# Finding the pressure at which HfPtTe4 (P2/m) has the desired lattice parameter b

This search concerns HfPtTe4 (P2/m): which pressure brings its lattice parameter b to 3.9904 Å, within 0.0030 Å? Each run is a calculation with r2SCAN+D3(BJ) in VASP 6.6.1. Runs may be made at 0, 1, 2 and 4 GPa. No other settings are possible.

The first run, at 0 GPa, gives 4.0027 Å. The value obtained is too high. Physically, pressure usually shortens the lattice parameters. The search accordingly proceeds to 2 GPa, with a result of 3.9772 Å.

A straight line through the last two runs reaches the target at about 1.0 GPa. The nearest setting available is 1 GPa, which gives 3.9904 Å. This agrees with the target of 3.9904 Å within the tolerance. The search stops.